Among 12 crystals of three elements, one with a formation energy of −0.84 eV/atom, within 0.06 eV/atom, is sought. Candidates are calculated one at a time with PET-OMat-S+D3(BJ) in UPET.

Known values of mean atomic mass for the candidates:

| candidate | mean atomic mass (u) |
|---|---|
| CdSCl (P2_1/m) | 59.97 |
| Sc3Al2N5 (Immm) | 25.89 |
| Si3Ge3N8 (Pm) | 29.59 |
| ZrHfS4 (C2/m) | 66.33 |
| WSeS (P-3m1) | 98.29 |
| Hg4Te3S (P-43m) | 152.15 |
| GaIn2Se3 (C2/m) | 89.38 |
| Hg6TeS5 (P31m) | 124.29 |
| SrSiN2 (P2_1/c) | 35.93 |
| Na2CaSe2 (Ibam) | 48.80 |
| KAlTe2 (I4/mcm) | 80.32 |
| K5Sr2As3 (I4/mmm) | 59.55 |

Among crystals of three elements, a higher mean atomic mass mostly goes with a higher formation energy, according to earlier results. The search uses this.

The search starts with WSeS: −0.75 eV/atom.

The value is too high, so GaIn2Se3 is tried next for its lower mean atomic mass of 89.38 u. It gives −0.48 eV/atom.

The step to GaIn2Se3 went away from the target despite the rule of thumb. Since the mean atomic mass is not all that counts, the search goes on. As the result lay above the target, ZrHfS4 was taken next for its lower mean atomic mass of 66.33 u, and it gave −1.69 eV/atom.

The last two results, joined by a straight line, suggest a mean atomic mass of about 82.52 u. Among the rest, KAlTe2 (80.32 u) is nearest. It gives −0.78 eV/atom.

KAlTe2 meets the target with −0.78 eV/atom, after four runs.